To find the biaxial strain in the (0001) plane at which Ga2In2TeSe3 (P3m1) has a volume per atom of 26.673 Å³ (within 0.100 Å³), I ran PBE+D3(BJ) calculations in VASP 6.6.1. We can run the calculations at -4.5, -3, -1.5 and 0 % and at no other setting.

At -4.5 %, the first calculation gives 26.424 Å³.

So far the value is too low. The next setting follows from the fact that stretching a crystal usually gives it more volume, which points to -3 %. Its result is 27.020 Å³.

There is no setting between -4.5 % and -3 %, and the target of 26.673 Å³ sits between their results without either being within the tolerance. The closest is -4.5 %, giving 26.424 Å³. A linear estimate for the target is about -3.9 %.